**Finding the volume per atom that gives B (diamond) a chosen pressure**

For B (diamond), we searched for the volume per atom at which the pressure equals −2.1 GPa to within 1.0 GPa, using BLYP as implemented in the unnamed code. Only the settings 7.517, 7.859, 8.2, 8.542, 8.884 and 9.225 Å³ are accessible in these calculations.

We started at 8.542 Å³, which gives 0.0 GPa. Our value is too high. We know that a smaller volume means a higher pressure, so the next setting to try is 9.225 Å³, and it yields −11.0 GPa. Now the target is enclosed by the runs at 8.542 Å³ and 9.225 Å³, and the next run is placed between them, at 8.884 Å³. It gives −6.0 GPa. No available setting meets the tolerance. The results for 8.542 Å³ and 8.884 Å³, which are neighbours, bracket the target of −2.1 GPa, and of the two, 8.542 Å³ comes closest with 0.0 GPa. Linear interpolation puts the target at about 8.66 Å³.